The aim here is to find the strain along [0001] under uniaxial stress at which Ga3InO6 (R3) has a minimum direct gap of 2.37 eV, give or take 0.01 eV. Each run uses PBE in CP2K 2026.2. For the record, PBEsol was used to relax the crystal structures before these values were calculated. Runs can be done only at -1.5, -0.75, 0, +0.75 and +1.5 %, and at no other settings.

Run one is at 0 % and comes out at 2.30 eV.
Since the result is below the target and one run cannot show the way, the next run is at −1.5 %. It comes out at 2.37 eV.
That is within tolerance of the target, so the search stops here after two runs.